Finding the right band gap among crystals of four elements

Which of 11 crystals of four elements has a band gap of 1.69 eV, within 0.07 eV? We calculate the band gap for one candidate at a time with PBE in Quantum ESPRESSO. For reference, the following table lists the formation energy of each candidate, taken from earlier calculations.

```
candidate   structure  formation energy (eV/atom)
KSbSO2           P4mm                     −1.0266
MgZnCd2Te4        I-4                     −0.5540
KLaHf2O6        Fm-3m                     −3.1858
KNa2Nb3S9        P3m1                     −0.8963
Ti2V2Si3Sn         Pm                     −0.3503
Zr2Co2SbP         R3m                     −0.8119
Cs2NiAuF6       Fm-3m                     −1.8861
Fe4Co2NiPt       C2/m                     −0.0537
K2Hg3Ge2S8         C2                     −0.5455
MgZnGe4O10       Amm2                     −1.6680
Zr2HfSiO8       P-4m2                     −2.9350
```

Among crystals of four elements, earlier results indicate that the formation energy and the band gap tend to move in opposite directions. This is used to guide the choice. Our first calculation, for Fe4Co2NiPt, yields 0.00 eV. The last result is too low, which points to a crystal with a lower formation energy. For Cs2NiAuF6, with −1.8861 eV/atom, we get 0.00 eV. Too low, so a lower formation energy is called for. The next choice is KLaHf2O6, at −3.1858 eV/atom, and it yields 2.72 eV. A straight line through the last two results puts the target at a formation energy of about −2.6936 eV/atom. Of the remaining candidates, Zr2HfSiO8 (−2.9350 eV/atom) comes closest, and it gives 1.69 eV. So this crystal is the one sought, found in four runs.